To find the pressure that brings the density of C (diamond) to 3.62 g/cm³ (tolerance 0.01 g/cm³), we ran a series of LDA calculations in Quantum ESPRESSO. Within this study, runs can be made at 0, 3, 6, 9 and 12 GPa and at no other setting.

Our initial setting of 6 GPa gives 3.67 g/cm³.

At this stage the result was too high. It is known that pressure raises the density, so 0 GPa was chosen next, giving 3.62 g/cm³.

This meets the target: at 0 GPa, the value is 3.62 g/cm³, after two runs in total.